The task is to identify which of 11 crystals of three elements reaches an effective hole mass of 1.013 mₑ within 0.070 mₑ. Calculations with PBEsol in Quantum ESPRESSO treat one candidate at a time. Earlier calculations give the band gap of each candidate, listed in the following table.

```
candidate  structure  band gap (eV)
Sc4InN5         R-3m          0.397
BaSr3S4        Pm-3m          2.120
Ti3N2O3       Cmc2_1          1.770
HfGeO4       P-42_1m          2.504
YNbO4          I-4m2          1.920
NaSrP         P4/nmm          0.297
KYTe2           R-3m          1.096
MgZn5O6           R3          1.119
BaMg2Bi2       P-3m1          0.513
Ca2SiO4       I4/mmm          4.297
Al2TeC         I-42d          0.613
```

For crystals of three elements, earlier results indicate that the band gap and the effective hole mass mostly rise together: a larger band gap tends to accompany a larger effective hole mass. The choice of candidates follows this. For HfGeO4, the first candidate, the calculation gives 1.887 mₑ. Too high a value calls for a smaller band gap, so MgZn5O6 (1.119 eV) follows. It gives 0.583 mₑ. From a linear estimate, the target corresponds to a band gap of about 1.576 eV. The search continues with Ti3N2O3, whose band gap of 1.770 eV is nearest, and obtains 1.391 mₑ. No untried candidate has a band gap between 1.119 eV and 1.770 eV, which is the range that the guiding rule and the results so far indicate for the wanted crystal. The search therefore stops at this point. Its closest result was the value of 1.391 mₑ for Ti3N2O3.